## Control of change in volume per atom in BaSrTi2O6 (Amm2) by pressure

At what pressure does the change in volume per atom of BaSrTi2O6 (Amm2) reach -3.6 %, within 0.2 %? Calculations with PBEsol in VASP are used to answer this. The available settings are limited to 2, 4, 6 and 8 GPa.

A first calculation at 8 GPa gives -4.5 %. Settings on only one side remain after the first run, at an extreme setting, returned a value that is too low. Running 4 GPa next gives -2.5 %.

A linear estimate from the last two runs places the target near 6.2 GPa. The closest setting that can be run is 6 GPa, and it gives -3.6 %. This run is within the tolerance, and the search concludes after three runs.

The following table collects every run described above, ordered as they were carried out.

| pressure (GPa) | change in volume (%) |
|---|---|
| 8 | -4.5 |
| 4 | -2.5 |
| 6 | -3.6 |